The aim is to find the biaxial strain in the (0001) plane at which the volume per atom of Nb3SnPb2O9 (P-3m1) comes to 13.06 Å³, within 0.01 Å³. Calculations with PET-OMAD-S in UPET 0.3.1 are used for this. Runs may be made at -1.6, -0.8, 0, +0.8 and +1.6 %. No other settings are possible.

The first run, at +0.8 %, gives 13.24 Å³.

It is known that stretching a crystal usually gives it more volume. With the current value too high, this points to −0.8 % as the next setting, which gives 13.12 Å³.

By a linear estimate from the last two runs, the target lies near −1.60 %. The closest available setting, −1.6 %, gives 13.06 Å³.

The target is 13.06 Å³, and this result falls within the tolerance. The search ends after three runs.